We look among 8 crystals of space group P6_3/m for one with an elastic constant C13 of 47.8 GPa, within 2.0 GPa. The elastic constant C13 is calculated with r2SCAN in the unnamed plane-wave code, one candidate after another.

The following table gives the volume per atom for each candidate. All values come from earlier calculations.

<table>
<tr><th>candidate</th><th>volume per atom (Å³)</th></tr>
<tr><td>Ge3N4</td><td>12.33</td></tr>
<tr><td>Si3N4</td><td>10.40</td></tr>
<tr><td>Sn3N4</td><td>16.65</td></tr>
<tr><td>Nb3S4</td><td>19.52</td></tr>
<tr><td>Ge3Sb4</td><td>33.91</td></tr>
<tr><td>Nb3Se4</td><td>22.05</td></tr>
<tr><td>Nb3Te4</td><td>26.48</td></tr>
<tr><td>Sr3GaN3</td><td>19.17</td></tr>
</table>

To guide the choice, we rely on earlier results for crystals of space group P6_3/m: in these, a larger volume per atom is mostly found together with a lower elastic constant C13.

Starting with Sn3N4, we obtain an elastic constant C13 of 78.1 GPa.

To bring the value down, the next candidate is Nb3Te4, with a larger volume per atom, namely 26.48 Å³. Its result is 47.9 GPa.

This value lies within the tolerance of the target, so this crystal is the one we were looking for.